Calculations with PBE in VASP 6.6.1 were used to find the pressure at which CoCu2Ag (P4/mmm) attains a density of 9.318 g/cm³, within 0.030 g/cm³. No settings other than 0, 2.5, 5 and 7.5 GPa can be used in the calculations.

The first run, at 0 GPa, gave 9.209 g/cm³.

The result up to this point was too low. This, together with the fact that pressure raises the density, led to 2.5 GPa being calculated next, and 9.380 g/cm³ was obtained.

Between 0 GPa and 2.5 GPa, two neighbouring settings, the target of 9.318 g/cm³ is passed, but neither result lies within the tolerance. The nearer one belongs to 2.5 GPa and amounts to 9.380 g/cm³. On a straight line between the two, the target would be reached at about 1.6 GPa.